This section seeks the biaxial strain in the (0001) plane that brings the band gap of AlGa2N3 (P3m1) to 1.92 eV within 0.02 eV, using a series of PBE calculations in VASP. The set of settings at which calculations were possible is limited to 0, +1, +2 and +3 %.

A first run is made at +1 %, giving 2.08 eV. The value lies above the target. To establish the direction in which to proceed, a second run is made at 0 %, with the result 2.15 eV. A straight line through the preceding two runs meets the target at approximately +3.3 %. Since +3 % is the nearest setting available, the calculation is made there, giving 1.75 eV. On a linear estimate from the last two points, the target should be reached at roughly +1.7 %. At +2 %, the nearest setting available, the calculation gives 1.93 eV. This value meets the target of 1.92 eV within the tolerance, so no further runs are required.